One at a time, 13 sheets that contain lead are examined with rev-vdW-DF2 in VASP 6.6.1 to find a crystal whose electron affinity comes to 4.10 eV, within 0.10 eV.

Previous calculations have established the mean nearest-neighbour distance of all the candidates, which are summarised in the table below.

```
candidate	form	mean nearest-neighbour distance (Å)
PbC2O4	2 layers	1.4264
PbBi2Se4	2 layers	2.9555
AgPb4ClO4	2 layers	2.3059
PbSe	2 layers	2.8312
HgPbTe2	single layer	2.9097
PbO	5 layers	2.3391
Pb2TeSe	single layer	2.9686
GePbO2	single layer	2.0019
PbI2	3 layers	3.2452
NiPbI4	2 layers	2.8613
PbBr2	3 layers	3.0520
Sn2PbO3	single layer	2.2237
CdPbO2	single layer	2.2485
```

Previous results for sheets that contain lead reveal that the mean nearest-neighbour distance and the electron affinity tend to rise together, those with a larger mean nearest-neighbour distance mostly having a larger electron affinity. This helps to narrow the search.

The first candidate is Pb2TeSe, whose electron affinity comes out as 3.71 eV. The last result lies below the target, which points to a crystal with a larger mean nearest-neighbour distance. PbI2, at 3.2452 Å, produces 4.06 eV. With this value close to 4.10 eV, the search has found its crystal after two runs.